At which biaxial strain in the (0001) plane does the band gap of Bi2S3 (R-3m) come to 0.990 eV, within 0.010 eV? We answer this with G0W0@PBE calculations in VASP 6.6.1. The crystal structures stem from an earlier r2SCAN+D3(BJ) relaxation. Runs are available at -1.5, -0.75, 0, +0.75 and +1.5 % and at no other setting.

The search begins at 0 %, which gives 1.094 eV.

The result is too high. One point does not fix the direction, so we test -0.75 %, which yields 1.143 eV.

A straight line through the two latest points meets the target near +1.59 %. At +1.5 %, the closest available setting, we obtain 0.996 eV.

This is within the tolerance, so the search ends.